### Finding the pressure that gives NiRu2SiGe2 (P3m1) the wanted lattice parameter c

To find out which pressure brought the lattice parameter c of NiRu2SiGe2 (P3m1) to 5.083 Å (within 0.004 Å), I did a series of calculations in UPET with PET-OMAD-S. The set of settings open to calculation was 0, 3, 6, 9 and 12 GPa, and nothing else.

At 0 GPa, the first result was 5.143 Å. The result so far was too high, and pressure usually shortens the lattice parameters. That pointed to 3 GPa as the next setting, which gave 5.117 Å.

A straight line through the last two runs reached the target at about 6.9 GPa. The nearest available setting was 6 GPa, which gave 5.093 Å. The step was in the right direction but too small. Going further to 9 GPa gave 5.072 Å. I stopped once it was clear that no setting would work. 6 GPa and 9 GPa are neighbours, and their results enclosed 5.083 Å, but neither came within the tolerance. A straight line through the two results crosses the target at about 7.4 GPa. The closest actual result was 5.093 Å, for 6 GPa.